### MgSiAsP (R3m): adjusting biaxial strain in the (0001) plane to obtain a required mean nearest-neighbour distance

This brief records a search for the biaxial strain in the (0001) plane that brings the mean nearest-neighbour distance of MgSiAsP (R3m) to 2.3520 Å, to within 0.0020 Å, using PBE+D3(BJ) as implemented in CP2K. Results can be obtained at -3, 0, +1.5 and +3 %. Intermediate or additional settings are not available.

A first calculation is made at -3 %, with the result 2.3312 Å. At this stage the result is too low. It is known that stretching a crystal usually moves its atoms apart. The search therefore moves to +1.5 %, where the value is 2.3634 Å. The straight line through the previous two results meets the target at about -0.1 %. Taking the nearest available setting, 0 %, the value obtained is 2.3533 Å. The target is thereby reached within the tolerance, which ends the search after a total of three runs.

All runs are summarised in the following table in chronological order.

```
strain (%),mean nearest-neighbour distance (Å)
-3,2.3312
1.5,2.3634
0,2.3533
```